# Setting the pressure of ZrSe2 (CdI2 type) through the isotropic strain

At what isotropic strain does the pressure of ZrSe2 (CdI2 type) reach 3.5 GPa, to within 0.3 GPa? This is answered with a series of PBEsol calculations in the unnamed code. Calculations can be carried out only at -2.11, -1.72, -1.31, +1.47 and +4.22 %, so any answer is restricted to these settings.

The first run, at -1.72 %, gives 2.8 GPa.

Because compressing the lattice raises the pressure and the current value is too low, the workflow selects -2.11 % as the next setting. It returns 3.6 GPa.

The result is close enough to 3.5 GPa, and the search stops here after two runs.

By interpolation, the setting giving exactly 3.5 GPa is about -2.061 %.